At which share of S replaced by Se does the volume per atom of CdZnS2 (P-4m2) reach 23.763 Å³, within 0.100 Å³? To answer this I ran calculations with Stillinger-Weber in LAMMPS. As it stands, we can compute results at 0, 25, 50, 75 and 100 % and at no other settings.

The calculation at 100 %, the first of the series, gave 25.109 Å³. With the extreme setting of the first run giving too high a result, every remaining candidate lay on a single side of it. Of these, 50 % was tried next, and the calculation returned 23.696 Å³. As this is within the tolerance, no further runs were needed. The search took two runs in total. An interpolation between the runs puts the setting for exactly 23.763 Å³ at about 52.4 %.